# Searching crystals that contain cadmium for a target volume per atom

We calculate the volume per atom of 16 crystals that contain cadmium with r2SCAN in VASP, one candidate at a time, until one comes within 0.9 Å³ of 13.9 Å³.

Each candidate's mean atomic mass is available from the outset and is listed below.

<table>
<tr><th>candidate</th><th>structure</th><th>mean atomic mass (u)</th></tr>
<tr><td>Cd3Te2S</td><td>Cm</td><td>104</td></tr>
<tr><td>AlCd2</td><td>I4/mmm</td><td>84</td></tr>
<tr><td>Zn3Cd3As4</td><td>P-42m</td><td>83</td></tr>
<tr><td>MgCdSn2O6</td><td>R3</td><td>47</td></tr>
<tr><td>Cd3Se2S</td><td>Cm</td><td>88</td></tr>
<tr><td>LaScCdO4</td><td>I4mm</td><td>51</td></tr>
<tr><td>CdHgS2</td><td>Pmc2_1</td><td>94</td></tr>
<tr><td>Cd3Pb</td><td>Cu3Au type</td><td>136</td></tr>
<tr><td>Cs2CdCl4</td><td>I4/mmm</td><td>74</td></tr>
<tr><td>CdPbSeS</td><td>I-4m2</td><td>108</td></tr>
<tr><td>In2CdSe3S</td><td>P1</td><td>87</td></tr>
<tr><td>CdSnSb2</td><td>Amm2</td><td>119</td></tr>
<tr><td>MgCd4HgSe3S3</td><td>Cm</td><td>84</td></tr>
<tr><td>Cs2CdPbBr6</td><td>P4/mmm</td><td>106</td></tr>
<tr><td>MgCdO2</td><td>Cm</td><td>42</td></tr>
<tr><td>Zn3Cd3Te4SeS</td><td>P1</td><td>96</td></tr>
</table>

The search draws on a trend seen in earlier results for crystals that contain cadmium: a higher mean atomic mass mostly comes with a larger volume per atom.

Our first calculation is for Cs2CdPbBr6, with a result of 38.1 Å³. That is too high, so we move to a crystal with a lower mean atomic mass: MgCdO2, at 42 u. It gives 13.9 Å³. That matches 13.9 Å³ within the tolerance, so this crystal is the one, found after two runs.